Our target is a uniaxial stress of 4.7 GPa for SiSnC2 (P6_3mc), within 0.5 GPa. We vary the strain along [11-20] under uniaxial stress and calculate each setting with PBEsol in GPAW. We treat the settings as a discrete list: -1.5, -0.75, +0.75 and +1.5 %. A run at any value outside this list is not possible.

At −1.5 %, our first run yields −4.7 GPa. The value so far is too low. Since more stretching needs more tensile stress, we move to +0.75 %, which gives 2.2 GPa. A linear estimate from the last two runs points to about +1.57 %. We run at +1.5 %, the closest setting we have, and get 4.4 GPa. That value lies close enough to the target, 4.7 GPa, and we stop after three runs.